The question addressed was at what shear strain between [110] and [001] the band gap of C (diamond) would be 4.10 eV, with a tolerance of 0.01 eV. It was answered by a series of PBE+D4 calculations in VASP. The crystal structures had been relaxed beforehand with PBEsol. No settings other than 0, +1.8, +3.6 and +5.4 % could be used for the runs.

The search began at +5.4 %, where the result was 3.87 eV.
Because the opening run sat at an extreme of the range and its result fell short of the target, the search continued from the one side left open. Setting +1.8 % was tried next and yielded 4.10 eV.
The value was within the tolerance, so the search concluded after two runs.